We look for the biaxial strain in the (0001) plane that brings the strain normal to the plane of TaMoSe4 (P-3m1) to 0.383 %, with a tolerance of 0.060 %. Each run uses PBE+D3(BJ) in VASP 6.6.1. Only the settings -1.5, -0.75, +0.75 and +1.5 % are available for runs.

The first run, at -1.5 %, gives 0.486 %. So far the result is too high. We know that a crystal that is stretched in a plane usually gets thinner across it. This tells us which side to search, and the next run uses +0.75 %, which gives -0.252 %. Since the results at -1.5 % and +0.75 % bracket the target, you try -0.75 %, which lies between them, and get 0.209 %. No setting reaches the target of 0.383 %. The neighbouring settings -1.5 % and -0.75 % give results on either side of it, but neither lies within the tolerance. The closer one is -1.5 %, with 0.486 %. A straight line between the two results crosses the target at about -1.22 %.